Find the biaxial strain in the (001) plane for which the strain normal to the plane of Li2PdH4 (I4/mmm) is -0.51 %, to within 0.06 %. The strain normal to the plane comes from r2SCAN calculations in GPAW. The available settings are -3, -1.5, +1.5 and +3 %. There are no runs at any other setting.

Starting point: -3 %, which gives 0.73 %. We know that a crystal that is stretched in a plane usually gets thinner across it. With the current value too high, that points to -1.5 %, and the run there gives 0.34 %. A straight line through the last two runs reaches the target at about +1.8 %. The nearest available setting is +1.5 %, which gives -0.29 %. A linear estimate from the last two runs gives about +2.5 %. The closest available setting is +3 %, and it gives -0.52 %. That is close enough to -0.51 %, within the tolerance, so the search ends after four runs.